We seek the biaxial strain in the (11-20) plane at which MgZn2CdO4 (R3m) has a density of 5.25 g/cm³, within 0.01 g/cm³. The calculations use PBEsol in Quantum ESPRESSO 7.5. We can run the calculation at 0, +0.75, +1.5 and +2.25 %, and at no other setting.

First run: at 0 %, the value is 5.37 g/cm³.
The value so far is too high. We know that stretching a crystal usually lowers its density. The next setting is therefore +0.75 %. It gives 5.33 g/cm³.
A linear estimate puts the target at about +2.25 %. The closest setting we can use is +2.25 %. This yields 5.25 g/cm³.
The result is close enough to 5.25 g/cm³. No further run is needed.

The table lists every run described above, in the order in which it was made.

```
strain (%)  density (g/cm³)
0                      5.37
0.75                   5.33
2.25                   5.25
```